The density of 15 crystals of space group C2 that contain oxygen is calculated one by one with MACE-MPA-0 (MACE) until one reaches 7.857 g/cm³ within 0.200 g/cm³.

Known mean atomic mass for all candidates:

| candidate | mean atomic mass (u) |
|---|---|
| Ti2SiGeO8 | 27 |
| Li4TiCO6 | 15 |
| TiSi2CO8 | 20 |
| HfSiSn2O8 | 48 |
| GePb2O6 | 65 |
| Zn2HgO3 | 63 |
| NaInH2O2 | 29 |
| ZrHf2Si2SnO12 | 45 |
| SrAg4SnO4 | 70 |
| YInSi2O7 | 34 |
| Li2HfWO6 | 47 |
| Ti2GeO6 | 29 |
| KInP2O7 | 30 |
| WSi3O8 | 33 |
| Si3CO8 | 19 |

Earlier results for crystals of space group C2 that contain oxygen show that a higher mean atomic mass mostly goes with a higher density. This guides the choice of candidates here.

First candidate: YInSi2O7. Density: 4.348 g/cm³.

This is too low, so the next candidate has a higher mean atomic mass: GePb2O6, with 65 u. It gives 7.790 g/cm³.

This is the crystal sought. Search closed.